Which crystal has an ionisation energy of 8.6 eV, within 0.1 eV? There are 11 films that contain hydrogen to choose from. We calculate the ionisation energy for one at a time, with r2SCAN in GPAW.

Start with what is known. Earlier calculations give the following band gaps for the candidates.

<table>
<tr><th>candidate</th><th>crystal structure</th><th>film</th><th>band gap (eV)</th></tr>
<tr><td>Si2Ge2H(0001)</td><td>–</td><td>13 Å, H-capped, H at the surface</td><td>0.9</td></tr>
<tr><td>KHF2(100)</td><td>I4/mcm</td><td>8.2 Å</td><td>7.7</td></tr>
<tr><td>MgH2(001)</td><td>rutile</td><td>4.5 Å</td><td>3.7</td></tr>
<tr><td>NaHO(010)</td><td>P2_1/m</td><td>8.4 Å</td><td>3.3</td></tr>
<tr><td>SrAlSnH(11-20)</td><td>P3m1</td><td>6.7 Å</td><td>0.2</td></tr>
<tr><td>YH2Cl(11-20)</td><td>P6/mmm</td><td>3.8 Å</td><td>3.2</td></tr>
<tr><td>Li4PH(001)</td><td>I4_1/a</td><td>15.1 Å</td><td>1.7</td></tr>
<tr><td>CaH2(010)</td><td>Pnma</td><td>5.4 Å</td><td>3.9</td></tr>
<tr><td>PbHBrO(100)</td><td>Pnma</td><td>3.6 Å</td><td>3.1</td></tr>
<tr><td>Ge4H(0001)</td><td>–</td><td>13 Å, H-capped, H at the surface</td><td>0.3</td></tr>
<tr><td>SrH2(110)</td><td>fluorite</td><td>8.3 Å</td><td>2.1</td></tr>
</table>

Earlier results for films that contain hydrogen show that those with a larger band gap mostly have a higher ionisation energy. We use this to choose the next candidate.

Start with PbHBrO(100). Its ionisation energy is 6.2 eV.

The value is below the target. The next candidate should have a larger band gap. We take KHF2(100), whose band gap is 7.7 eV. The result is 8.6 eV.

This crystal is the one we were looking for.